Among 11 crystals of space group P-4m2, a crystal with an effective electron mass within 0.01 mₑ of 0.14 mₑ is sought. Each candidate is calculated in turn with PBE+D3(BJ), using GPAW. The following table gives each candidate with its band gap, taken from earlier calculations.

| candidate | band gap (eV) |
|---|---|
| Zn2SeS | 1.65 |
| MgHgBr4 | 2.06 |
| Al2SbAs | 0.74 |
| CdHgI4 | 1.51 |
| CdHgBr4 | 1.76 |
| Al3InSb2As2 | 0.93 |
| CdHgCl4 | 1.97 |
| MgHgI4 | 1.80 |
| CdHgI2Br2 | 1.27 |
| ZnHgI4 | 1.59 |
| Al2AsP | 1.21 |

The choice is guided by earlier results for crystals of space group P-4m2, in which a larger band gap mostly coincides with a larger effective electron mass.

A first calculation for ZnHgI4 gives 0.23 mₑ.

The value is too high, so we turn to Al2AsP, whose band gap is smaller at 1.21 eV. Its result is 0.29 mₑ.

Contrary to the rule of thumb, Al2AsP lies further from the target. The band gap alone does not decide the result, and the search goes on. Being above the target, this calls for a smaller band gap. Al2SbAs, at 0.74 eV, gives 0.14 mₑ.

This crystal satisfies the tolerance and is the one looked for, and the search concludes after three runs.